**Finding a wanted shear modulus among crystals of space group P312**

Which of 12 crystals of space group P312 has a shear modulus of 34.2 GPa, within 0.9 GPa? Each candidate is calculated in turn. The calculations use SevenNet-l3i5 in SevenNet. For each candidate, the mean nearest-neighbour distance is known from previous calculations. The table collects these values.

| candidate | mean nearest-neighbour distance (Å) |
|---|---|
| TaAl10W | 2.769 |
| NbAl10W | 2.766 |
| AlGaCu2O4 | 1.898 |
| GaBiTeO6 | 2.012 |
| AlInCu2O4 | 1.915 |
| Mn3ZnCd2Te6 | 2.933 |
| LaTiBiO6 | 2.063 |
| PbSbAsO6 | 1.978 |
| Al10WMo | 2.749 |
| SrMnWO6 | 2.002 |
| SrMnTeO6 | 2.003 |
| Pb2SbAs3O12 | 1.966 |

Among crystals of space group P312, a larger mean nearest-neighbour distance mostly goes with a lower shear modulus. Earlier results show this. The choice of candidate follows from it. The search starts with SrMnTeO6. The result is 41.7 GPa. The result is above the target. So a crystal with a larger mean nearest-neighbour distance comes next: LaTiBiO6, at 2.063 Å. It yields 42.6 GPa. Against the rule of thumb, LaTiBiO6 moved the value away from the target. The mean nearest-neighbour distance does not settle everything. The search carries on. Going to a larger mean nearest-neighbour distance because the value is too high: Al10WMo, mean nearest-neighbour distance 2.749 Å, result 34.1 GPa. That is the crystal looked for. No further candidates are needed.